# Tuning the mean nearest-neighbour distance of La2CrNiO6 (R-3) by means of the biaxial strain in the (0001) plane

The aim here is to find the biaxial strain in the (0001) plane at which La2CrNiO6 (R-3) has a mean nearest-neighbour distance of 2.056 Å, within 0.002 Å, using SevenNet-l3i5 calculations in SevenNet 0.13.0. Calculations can be carried out only at 0, +1, +2 and +3 %, so any answer is restricted to these settings.

The first run, at +3 %, gives 2.069 Å. Because stretching a crystal usually moves its atoms apart and the current value is too high, the workflow selects +1 % as the next setting. It returns 2.053 Å. The runs at +1 % and +3 % fall on either side of the target. A run at +2 %, which lies between them, yields 2.061 Å. No setting meets the tolerance. The target of 2.056 Å lies between the results for the neighbouring settings +1 % and +2 %, but neither is close enough. The nearer is +1 %, at 2.053 Å. A straight line between the two results reaches the target at about +1.4 %.

For reference, the runs are tabulated below in the sequence in which they were made.

| strain (%) | mean nearest-neighbour distance (Å) |
|---|---|
| 3 | 2.069 |
| 1 | 2.053 |
| 2 | 2.061 |